**Crystals of space group Pmmm: search for a crystal with the required volume per atom**

The task was to find which of 12 crystals of space group Pmmm has a volume per atom of 14.5 Å³, within 0.3 Å³. The volume per atom was calculated for one candidate at a time with r2SCAN+rVV10 in the unnamed code.

Known values of the mean atomic mass for the candidates are tabulated below.

\begin{tabular}{lr}
\hline
candidate & mean atomic mass (u) \\
\hline
Zr2Pb2N3F3 & 69.6 \\
Co2NiRuSi8 & 41.9 \\
Ni7Cu4PdSn4 & 77.9 \\
ZrHfGe2O8 & 45.2 \\
ZrHfSn2O8 & 52.9 \\
Co2IrRuSi8 & 53.0 \\
Hf2Pb2N3F3 & 87.0 \\
Pb2TeS & 143.5 \\
ZrHfSi2O8 & 37.8 \\
Ti3TaMn4 & 68.0 \\
Ge3SnO8 & 38.7 \\
CuAgAuSn & 121.8 \\
\hline
\end{tabular}

The candidates were ordered using a trend found in earlier results for crystals of space group Pmmm: those with a higher mean atomic mass mostly had a larger volume per atom.

The search started with ZrHfGe2O8, which gave 11.1 Å³. Too low. The next candidate, Ti3TaMn4, had a higher mean atomic mass (68.0 u) and gave 13.2 Å³. A linear estimate from the last two results placed the target near a mean atomic mass of 82.1 u. The closest remaining candidate, Ni7Cu4PdSn4 at 77.9 u, returned 13.1 Å³. Ni7Cu4PdSn4 did not follow the rule of thumb: its result moved away from the target. The mean atomic mass alone was therefore not decisive, and further candidates were calculated. Since the value fell short of the target, Hf2Pb2N3F3 was chosen for its higher mean atomic mass of 87.0 u. The result was 14.6 Å³. This crystal matched the requirement, and the search ended after four runs.